Which thickness of a film with (100) faces gives Ag2HgSiTe4 (I-42m) a mean nearest-neighbour distance of 2.5821 Å? A deviation of up to 0.0006 Å is accepted. The mean nearest-neighbour distance is calculated with LDA in VASP. Runs are possible only at 6.2, 9.3, 12.4 and 15.5 Å.

A first calculation at 6.2 Å gives 2.5503 Å.
The result is too low, and the first run sat at the edge of the range. So only one direction is left. Running 12.4 Å gives 2.5817 Å.
This is within the tolerance. The search ends.